## A search for a wanted minimum direct gap among crystals that contain germanium

The task is to find, among 10 crystals that contain germanium, a crystal with a minimum direct gap of 1.151 eV. The tolerance is 0.200 eV. The calculations use G0W0@HSE06 in VASP 6.6.1, one candidate at a time. All structures had already been relaxed with r2SCAN. This is a different method from the one used for the values.

The mean atomic mass of all candidates is already available. It is listed below.

| candidate | structure | mean atomic mass (u) |
|---|---|---|
| Si3Ge | R3m | 39 |
| Ge2PN3 | P2_1 | 36 |
| Mg2GeSnS6 | R3 | 43 |
| Zr2SiGeO8 | I-4m2 | 34 |
| SiGe | P-3m1 | 50 |
| SiGe | P-6m2 | 50 |
| ZnGa2GeN4 | I-42m | 42 |
| Mg2GeSnO6 | R3 | 34 |
| SiGe | Pmma | 50 |
| ZnGeO3 | R-3 | 37 |

Earlier results for crystals that contain germanium show a pattern. Those with a higher mean atomic mass mostly have a smaller minimum direct gap. This guides our choice among them.

The first crystal tried is ZnGeO3. The result is 5.489 eV.

The result is too high. The search moves to a higher mean atomic mass. The next candidate is SiGe (P-3m1), at 50 u. It yields 1.089 eV.

The result lies within the tolerance. So this is the crystal sought.